### Tuning Sn2PbSe3 (P-3m1) to a target volume per atom by way of the strain along [0001] under uniaxial stress

This search looks for the strain along [0001] under uniaxial stress that brings the volume per atom of Sn2PbSe3 (P-3m1) to 26.740 Å³, within 0.020 Å³, using PBEsol in VASP. Calculations are available at -4.5, -3, -1.5 and 0 % and at no other settings.

Run one is at 0 % and gives 26.968 Å³. Next run: −1.5 %, chosen because the value is too high and stretching a crystal usually gives it more volume. It gives 26.853 Å³. A straight line through the last two runs reaches the target at about −3.0 %. The nearest available setting is −3 %, which gives 26.736 Å³. Close enough to 26.740 Å³, and the search stops here.